To determine the strain along [0001] under uniaxial stress at which NbMoN2 (P-6m2) attains a mean nearest-neighbour distance of 2.1780 Å, within 0.0008 Å, a series of PBE calculations was carried out in VASP 6.6.1. Calculations are available only at -1.6, -0.8, 0, +0.8 and +1.6 %, so the search is confined to these settings.

The value obtained at 0 %, the starting point, is 2.1858 Å. Because stretching a crystal usually moves its atoms apart, a result that is too high points to the side of the range where -0.8 % lies, and the run at that setting gave 2.1820 Å. A straight line through the last two results reaches the target at about -1.64 %. The nearest available setting is -1.6 %, which gives 2.1783 Å. This is close enough to the target of 2.1780 Å, and the search ended after three runs.